The goal is a crystal with an elastic constant C11 of 55.0 GPa, within 10.0 GPa, from among 13 crystals of space group P6_3mc. Each candidate is computed separately using r2SCAN in the unnamed code. Values of the mean nearest-neighbour distance from earlier calculations are given below for all candidates.

| candidate | mean nearest-neighbour distance (Å) |
|---|---|
| AlGaInSb3 | 2.6959 |
| Ga2InP3 | 2.3924 |
| NbSiC2 | 1.9592 |
| Zn2CdO3 | 1.9927 |
| CdS | 2.5450 |
| AlGaInAs3 | 2.4866 |
| TaSiC2 | 1.9606 |
| KSnSb | 3.1300 |
| AlGaInN3 | 1.9428 |
| KGeSb | 2.9709 |
| ZnS | 2.3333 |
| Zn2CdTe3 | 2.6800 |
| AlGaInP3 | 2.3962 |

In earlier results for crystals of space group P6_3mc, the mean nearest-neighbour distance and the elastic constant C11 mostly move in opposite directions: a larger mean nearest-neighbour distance comes with a lower elastic constant C11. The search uses this. For the first candidate, CdS, the calculated elastic constant C11 is 84.9 GPa. To bring the value down, a candidate with a larger mean nearest-neighbour distance is taken: Zn2CdTe3, at 2.6800 Å. The result is 71.7 GPa. By a linear estimate from the last two results, the target corresponds to a mean nearest-neighbour distance near 2.8508 Å. KGeSb, with 2.9709 Å, is the closest remaining candidate and gives 61.6 GPa. This crystal fulfils the condition. The search ends after three runs.